Search over share of Se replaced by S for a chosen volume per atom of ZnCd3Se4 (Pmm2)

This section searches for the share of Se replaced by S at which ZnCd3Se4 (Pmm2) has a volume per atom of 25.7 Å³, within 0.2 Å³. The runs use PBE in VASP. At present, the runs are limited to 0, 25, 50, 75 and 100 %.

The first run, at 75 %, gives 25.4 Å³. The value is below the target. With only one run, the direction is not yet known, so 50 % is tried next and gives 26.3 Å³. Although the target of 25.7 Å³ lies between the results for 50 % and 75 %, no available setting reaches it within the tolerance. These two settings are neighbours. The closest result belongs to 75 %, at 25.4 Å³, and interpolating linearly gives about 67 % for the target.